You wanted to know what biaxial strain in the (0001) plane brings the volume per atom of Hf2NbO6 (P-3m1) to 10.911 Å³, give or take 0.020 Å³. I ran MACE-MPA-0 calculations in MACE to find out. The set-up only allows runs at -3, -1.5, 0, +1.5 and +3 %, so I can't check any intermediate values.

The first run, at 0 %, gave 10.799 Å³.

So far the value had come out too low. As stretching a crystal usually gives it more volume, the sensible next step was +1.5 %, and that run gave 10.898 Å³. That falls within the tolerance, so no further runs were needed.